### Selection of a crystal with a required effective electron mass from crystals of space group P6_3mc

This entry records the search for a crystal, among 11 crystals of space group P6_3mc, with an effective electron mass of 0.112 mₑ, within 0.020 mₑ. The effective electron mass is calculated with PBE in VASP 6.6.1, one candidate at a time. The following table lists the band gap of the candidates, taken from previous calculations.

```
candidate  band gap (eV)
Ga2InP3              0.8
Ba3GaPO7             3.4
Zn3Te2Se             0.5
Mg2HgS3              1.1
AsH4F                4.9
Sc2BN3               2.1
ZnTe                 1.1
Zn2GeO3              0.8
MgSe                 2.5
LiZnSb               0.4
K6ZnTe4              1.6
```

The search is guided by earlier results for crystals of space group P6_3mc: in these, a larger band gap is mostly accompanied by a larger effective electron mass. The first candidate is Zn2GeO3, whose effective electron mass comes out as 0.286 mₑ. With the value too high, LiZnSb is chosen next for its smaller band gap of 0.4 eV. The calculation returns 0.121 mₑ. The deviation from the target is within the tolerance, which identifies this crystal as the one sought.